The question was which of 14 crystals of space group P4_2/mnm came to a formation energy of -0.980 eV/atom, within 0.090 eV/atom. Candidates were calculated one after the other with r2SCAN in GPAW. The table below records the volume per atom of the candidates, taken from earlier calculations.

\begin{tabular}{lr}
\hline
candidate & volume per atom (Å³) \\
\hline
Nb2MoO6 & 11.5 \\
Ga3Ru & 17.5 \\
NiF2 & 11.1 \\
BiO2 & 15.3 \\
ZnS & 20.4 \\
CoF2 & 11.6 \\
SnO2 & 12.0 \\
Ta2CuO6 & 11.4 \\
VO2 & 9.7 \\
In3Ru & 22.4 \\
Ga3Fe & 15.6 \\
SiC & 10.8 \\
HfO2 & 12.6 \\
AlP & 21.5 \\
\hline
\end{tabular}

Previous results for crystals of space group P4_2/mnm had shown that the formation energy was mostly higher where the volume per atom was larger. This was used to pick candidates.

Run 1 was on HfO2. The formation energy came to -3.759 eV/atom.

Too low, so a crystal with a larger volume per atom was taken next: In3Ru (volume per atom 22.4 Å³). It gave -0.252 eV/atom.

From a straight line through the last two points, the target lay at a volume per atom of about 20.4 Å³. ZnS, at 20.4 Å³, was the closest match left, and it gave -0.957 eV/atom.

Its result lay within the tolerance, so this was the crystal looked for. The search ended after three runs.